**Finding the share of Be replaced by Mg that gives Be5CdTe6 (P31m) a chosen mean nearest-neighbour distance**

This section finds the share of Be replaced by Mg at which Be5CdTe6 (P31m) has a mean nearest-neighbour distance of 2.522 Å, within 0.010 Å. The runs use PET-OMat-S in UPET 0.3.1. Values can be obtained at 0, 20, 60, 80 and 100 %, but not in between.

At 60 %, the first run gives 2.612 Å.

The value is too high. The direction is not yet known. A second run at 20 % gives 2.516 Å.

This meets the target of 2.522 Å within the tolerance. The search is complete.

Interpolating between the runs gives about 22.5 % for exactly 2.522 Å.